The biaxial strain in the (0001) plane required for Ga3AlN4 (R-3m) to have a volume per atom of 9.29 Å³, within a tolerance of 0.02 Å³, is found through a series of PBE calculations in VASP. Runs can be carried out at -0.75, 0, +0.75 and +1.5 %, and at no other setting.

The first run, at 0 %, gives 9.42 Å³.
Physical reasoning fixes the next step. The present value is too high, and stretching a crystal usually gives it more volume, so the search continues with −0.75 %, giving 9.30 Å³.
This is within the tolerance, and the search ends after two runs.